Which crystal should we pick? The candidates are 16 crystals that contain zinc. The goal is a formation energy of −0.47 eV/atom, within 0.07 eV/atom. We compute the formation energy of each candidate separately, with r2SCAN in VASP 6.6.1. From earlier calculations, we have the following values of mean nearest-neighbour distance.

| candidate | mean nearest-neighbour distance (Å) |
|---|---|
| Zn6Se5S (Cm) | 2.41 |
| Zn4CdSe2S3 (R3m) | 2.38 |
| ZnHg2PbTe2S2 (P3m1) | 2.64 |
| ZnS (P6_3mc) | 2.33 |
| Zn3Sn2Se4S (Cm) | 2.54 |
| ZnPb2O3 (C2/m) | 2.10 |
| Zn6Cd6Te2SeS9 (P31m) | 2.42 |
| ZnAlInO4 (Imma) | 1.97 |
| Zn2BeS3 (R3m) | 2.22 |
| Zn3CuO4 (Cm) | 1.95 |
| ZnIn2GeO6 (P-6m2) | 1.96 |
| Mg2Zn5O7 (R3m) | 1.97 |
| CaZn2N2 (P-3m1) | 2.17 |
| MgZnSnO4 (Imma) | 2.02 |
| KLiZnTe2 (I-4m2) | 2.93 |
| Zn3Sb2 (Pn-3m) | 2.72 |

Among crystals that contain zinc, a larger mean nearest-neighbour distance mostly goes with a higher formation energy. This guides our choice.

Our first calculation is for ZnIn2GeO6. It gives −1.67 eV/atom. With the result below the target, the search moved to Zn3Sn2Se4S, whose mean nearest-neighbour distance is larger at 2.54 Å, and obtained −0.46 eV/atom. We have found the crystal we were looking for. The search is over.